We want the volume per atom of Li3P (P6_3/mmc) to come to 15.215 Å³, within 0.040 Å³, by changing the biaxial strain in the (0001) plane. Calculations with PBEsol in GPAW 26.7.0 show when it does. The choice is limited to 0, +1, +2 and +3 %, the only settings at which runs can be made.

The search begins at 0 %, which gives 14.632 Å³.

So far the result is too low. We know that stretching a crystal usually gives it more volume, so we move to +1 % and get 14.916 Å³.

A linear estimate from the last two runs points to about +2.1 %, so we run at +2 %, the closest setting, and get 15.204 Å³.

That is close enough to 15.215 Å³, so we stop.